There are 12 single layers to choose from. We want one with an electron affinity of 4.3 eV, give or take 0.1 eV. Each candidate is calculated in turn with LDA in VASP. The structures themselves were not relaxed here. That was done before, with r2SCAN+D3(BJ).

Past calculations have worked out the band gap for each of these crystals. The table below collects them.

| candidate | band gap (eV) |
|---|---|
| SiP2 | 1.379 |
| SnPbI6 | 0.814 |
| ZrSnS4 | 0.194 |
| HfTiS4 | 0.343 |
| Pt2Sn3S10 | 1.601 |
| IrBr3 | 1.671 |
| GaSe | 1.907 |
| GaIn2Se3 | 1.556 |
| SnSeS | 0.883 |
| ZrSn2S6 | 0.848 |
| MoSeS | 1.584 |
| Sn3TeSe8 | 0.342 |

Among single layers, a larger band gap mostly goes with a smaller electron affinity, according to earlier results. The search uses this to pick the next candidate.

For Sn3TeSe8, the first candidate, the electron affinity is 5.5 eV. To bring the value down, we need a larger band gap. SiP2 has 1.379 eV and gives 4.5 eV. A straight line through the last two results puts the target at a band gap of about 1.586 eV. Of the crystals left, MoSeS comes closest, at 1.584 eV. It gives 4.3 eV. This crystal is the one that was sought, and the search stops.